# Which of the crystals of space group Cm has the wanted formation energy

Among 10 crystals of space group Cm, I looked for one with a formation energy of -0.39 eV/atom, give or take 0.04 eV/atom. Each candidate was calculated separately with rVV10 in the unnamed plane-wave code. From earlier calculations we already know the volume per atom of every candidate:

| candidate | volume per atom (Å³) |
|---|---|
| AlGa2Ag3Se3S3 | 23.5 |
| GePb3O4 | 18.4 |
| Ge7SnS8 | 22.7 |
| W3Te5O | 25.0 |
| GeSnSb4Te4Se4 | 30.7 |
| Ge7SnO8 | 17.1 |
| Ge7SnSe8 | 25.5 |
| CrW2MoO12 | 12.7 |
| GeSn2Sb6Te9S3 | 31.7 |
| Sn2Pb2Te3Se3 | 31.5 |

What helps here is that, in earlier results for crystals of space group Cm, a larger volume per atom has mostly come with a higher formation energy. So the volume per atom can guide which one to check.

1. Starting with W3Te5O, the calculated formation energy is -0.22 eV/atom.
2. That's too high, so next is a crystal with a smaller volume per atom: Ge7SnS8, at 22.7 Å³. It gives -0.46 eV/atom.
3. A straight line through the last two results puts the target at a volume per atom of about 23.4 Å³. Of the candidates left, AlGa2Ag3Se3S3 is closest (23.5 Å³), and it gives -0.28 eV/atom.

After three runs, I have to report that the search came up empty. The results and the search rule both point to a volume per atom somewhere between 22.7 Å³ and 23.5 Å³, and there's no untried candidate in that interval. Ge7SnS8's value of -0.46 eV/atom was the nearest we got.